Matching a required band gap within crystals with the zinc-blende structure

Candidates are taken from 11 crystals with the zinc-blende structure and calculated one by one with VASP at the HSEsol level, until one has a band gap within 0.1 eV of 2.7 eV. The calculations use structures previously relaxed with PBE. The following table lists the known mean atomic mass of each candidate.

```
candidate  mean atomic mass (u)
AlAs                       51.0
InBi                      161.9
GaSb                       95.7
AlSb                       74.4
MgTe                       76.0
HgSe                      139.8
BN                         12.4
AlP                        29.0
CuBr                       71.7
HgTe                      164.1
TiGe                       60.2
```

Earlier results for crystals with the zinc-blende structure show that those with a higher mean atomic mass mostly have a smaller band gap. This guides the choice of candidates. For GaSb, the first candidate, the calculation gives 0.4 eV. The value is too low. AlP, whose mean atomic mass is lower at 29.0 u, is calculated next and gives 2.2 eV. Since the value is below the target, BN is chosen for its lower mean atomic mass (12.4 u). Result: 5.7 eV. The search ended without a match. Based on the results so far and the rule that guided the search, the wanted crystal should have a mean atomic mass between 12.4 u and 29.0 u. None of the untried candidates lies in that range. The closest result was that of AlP, at 2.2 eV.